The question is at which biaxial strain in the (0001) plane the density of SiPbP2 (P3m1) reaches 4.822 g/cm³, within 0.020 g/cm³. We answer it with rev-vdW-DF2 calculations in VASP. The set of possible runs is limited to -4.5, -3, -1.5 and 0 %.

At 0 %, the first calculation comes out at 4.712 g/cm³. The value so far is too low. We know that stretching a crystal usually lowers its density, so the next setting should lie on the side that corrects this. That points to -3 %, which gives 4.971 g/cm³. If we draw a straight line through the last two runs, it reaches the target at about -1.3 %. The nearest setting we can use is -1.5 %, and that gives 4.836 g/cm³. That is within the tolerance, so the search ends here, after three runs.